Which of 11 crystals that contain magnesium reaches a band gap of 1.44 eV, within 0.10 eV? We answer this with r2SCAN in the unnamed code, calculating one candidate at a time. Earlier calculations supply these values of the formation energy for the candidates:

| candidate | formation energy (eV/atom) |
|---|---|
| Ca2MgS3 (Cc) | -1.98 |
| Mg3As2 (Pn-3m) | -0.62 |
| Mg3Sb2 (Pn-3m) | -0.39 |
| MgCdTe2 (Cm) | -0.81 |
| Mg2GaCuSe4 (I-42m) | -0.99 |
| MgZn6CdO8 (Cm) | -1.71 |
| Mg3P2 (Pn-3m) | -0.63 |
| MgAl3B8 (Fmmm) | -0.11 |
| Mg2Cd2TeS3 (P3m1) | -1.11 |
| MgSiSbAs (P-4) | -0.25 |
| MgZrAl2O6 (R32) | -3.24 |

For crystals that contain magnesium, earlier results link a higher formation energy to a smaller band gap in most cases, and the choice of the next candidate follows this trend.

Mg3As2 comes first and gives a band gap of 1.25 eV. Since the value is too low, we move to a lower formation energy and calculate MgCdTe2 (-0.81 eV/atom), which yields 2.03 eV. From a straight line through the last two points, the target lies at a formation energy near -0.67 eV/atom. The nearest remaining crystal, Mg3P2 at -0.63 eV/atom, returns 1.40 eV. This is the crystal the search looks for, so the search stops.